We look for the strain along [001] under uniaxial stress that brings the transverse strain of Al4CuRh (I422) to 0.27 % (tolerance 0.06 %), calculating with PET-OMAD-S in UPET 0.3.1. Runs are only possible at the settings -2, -1, +1 and +2 %.

A first run at +1 % yields -0.29 %. The current result is too low, and a crystal that is stretched in one direction usually shrinks across it. The search therefore moves to -1 % and obtains 0.29 %. This meets the target of 0.27 % within tolerance, and the search ends after two runs in total.